### On the share of Zn replaced by Mg required for a given density of ZnSe (zinc blende)

For ZnSe (zinc blende), the share of Zn replaced by Mg is sought at which the density comes to 4.99 g/cm³, within 0.10 g/cm³. Each run is a calculation with PBEsol in VASP. The set of settings at which calculations were possible is limited to 0, 25, 50, 75 and 100 %.

At 50 %, the initial run yields 4.24 g/cm³.

As the value is too low and the direction of change is not yet known, a further calculation is performed at 75 %. It gives 3.74 g/cm³.

The change took the value further from the target. Reversing direction, a run at 0 % gives 5.35 g/cm³.

Drawing a straight line through the two most recent results suggests about 17 %. The run is therefore made at 25 %, the nearest available setting, and yields 4.78 g/cm³.

No setting satisfies the requirement. The target, 4.99 g/cm³, falls between the results obtained with the neighbouring settings 0 % and 25 %, and neither is within the tolerance. Setting 25 % comes nearest, with 4.78 g/cm³. Interpolating linearly between the two gives approximately 16 %.